This search targets a volume per atom of 9.84 Å³ (within 0.02 Å³) for MgCuO2 (P2_1/m), varying the strain along [100] under uniaxial stress. All runs use r2SCAN in VASP. Runs can be performed at -2, -1, 0, +1 and +2 %, but not at any intermediate setting.

The first calculation, at +2 %, yields 9.99 Å³. The value we have is too high, and stretching a crystal usually gives it more volume. This places the next run at +1 %, which returns 9.91 Å³. By a linear estimate the target lies near +0.1 %. The nearest setting we can use is 0 %, which gives 9.83 Å³. This matches the target of 9.84 Å³ within the tolerance, so the search ends.